**Searching crystals that contain palladium for a target density**

In this example we had 9 crystals that contain palladium and wanted to find one with a density of 9.657 g/cm³, within 0.070 g/cm³. We calculated the density with PBE in the unnamed plane-wave code, one candidate at a time. The table below lists the mean atomic mass of each candidate, which was already known before the search.

```
candidate     structure  mean atomic mass (u)
Ni3Pd             Fm-3m                 70.62
Pd2SnBi           P-6m2                135.13
In3Au2Pd2Sn        Pmm2                133.74
CoNi2Pd            C2/m                 70.68
CoNiPdRuSi8         R3m                 45.82
In2Pd3Ge           R-3m                103.59
PdPt3Si2Ge2          Pm                111.64
Ni2Au4Pd3Sb3       P3m1                132.48
PdIrRu2Si2        P-6m2                 92.83
```

Among crystals that contain palladium, a higher mean atomic mass had mostly gone together with a higher density in earlier results. This pattern helped us decide which candidate to try.

The search started with Ni2Au4Pd3Sb3. The calculation gave 10.903 g/cm³.

We were above the target. Following the rule of thumb, we tried PdPt3Si2Ge2, whose mean atomic mass of 111.64 u is lower. The result was 11.518 g/cm³.

Here the rule of thumb failed: the result for PdPt3Si2Ge2 was further from the target than before. Other things besides the mean atomic mass played a part, so we went on. Since the value was too high, the next candidate needed a lower mean atomic mass. We took CoNi2Pd (70.68 u), which gave 9.649 g/cm³.

That was close enough, and we had found the crystal we were after.